This search looks for the share of Cd replaced by Zn at which the maximum zone-centre vibration frequency of Cd5SeS4 (Imm2) equals 426.68 cm⁻¹, to within 2.00 cm⁻¹. All runs are done with Stillinger-Weber in LAMMPS 22 Jul 2025. Runs can only be done at 20, 60, 80 and 100 %.

A first run at 60 % gives 450.74 cm⁻¹. The value is too high. With only one run the direction is unknown, so the next run is at 100 %. It gives 464.04 cm⁻¹.

The last step took the value further from the target. The next run is at 20 %, on the other side, and gives 425.42 cm⁻¹. This is within the tolerance, and the search ends after three runs. Between the runs, the value would be exactly 426.68 cm⁻¹ at about 22.0 %, by interpolation.

All runs are collected here in the order they were carried out.

```
share replaced (%)  max. vibration at Γ (cm⁻¹)
60                                      450.74
100                                     464.04
20                                      425.42
```